We look for the pressure at which the lattice parameter a of AlGaPN (R3m) reaches 3.48 Å, within 0.01 Å, using PET-OMat-S in UPET 0.3.1. Any run has to use one of 0, 2.5, 5 and 10 GPa.

We start at 2.5 GPa and obtain 3.45 Å. The value so far is too low. Since pressure usually shortens the lattice parameters, the next run uses 0 GPa, which gives 3.48 Å. Since this falls within the tolerance, no further run is needed.